Among 13 single layers, we seek a crystal whose electron affinity equals 3.89 eV to within 0.20 eV. Candidates are calculated one after the other with PBE+rVV10L, using VASP. Before these calculations, the structures were relaxed with PBE+D3(BJ). The following table lists the candidates together with their band gap, taken from earlier calculations.

```
candidate	band gap (eV)
NaBH4O4	4.60
ZrSe2	0.36
PtSnSe4	0.78
As2Se3	0.76
BiSbS3	1.27
Sb2Se3	0.78
ZrHf2S6	1.14
SbBrO	1.74
PtSe2	1.32
PtSeS	1.47
MgH2O2	3.22
GaSe	2.01
SnSe2	0.75
```

In earlier results for single layers, the band gap and the electron affinity mostly move in opposite directions, a larger band gap corresponding to a smaller electron affinity. This trend directs the search.

The first calculation, for SnSe2, yields an electron affinity of 5.23 eV. The value lies above the target. Choosing a larger band gap, the next candidate is GaSe at 2.01 eV, giving 3.86 eV. With this result the search among the crystals is complete, after two runs.